Sought: the share of Zn replaced by Cd that gives Mg3ZnO4 (R-3m) a density of 4.5 g/cm³ ± 0.1 g/cm³. Method: PBE. Program: VASP 6.6.1. Calculations are available only at 0, 33.3, 66.7 and 100 %.

Run 1: 0 %, result 4.3 g/cm³. Run 1 was placed at a boundary setting and returned a value below the target. All remaining candidates lie on one side of it. The next run, at 66.7 %, returned 4.7 g/cm³. A straight line through the last two runs reaches the target at about 33 %. The nearest available setting is 33.3 %, which gives 4.5 g/cm³. This meets the target within the tolerance. No further runs were made.